**Thickness of a film with (010) faces needed for the target band gap of AlAuAsBr (Cc)**

The task is to find the thickness of a film with (010) faces giving AlAuAsBr (Cc) a band gap of 2.01 eV, to within 0.01 eV. Runs are done with r2SCAN+D4 in the unnamed plane-wave code. The crystal structures were relaxed beforehand with PBEsol. The available settings are limited to 9.1, 13.7, 18.2 and 22.8 Å.

Run 1 at 13.7 Å gives 2.09 eV.

The value is too high, but a single run cannot tell which way to move. At 22.8 Å we get 1.95 eV.

With the target between 13.7 Å and 22.8 Å, the next run is at 18.2 Å, which gives 2.02 eV.

The result meets the target of 2.01 eV within tolerance, and the search is complete.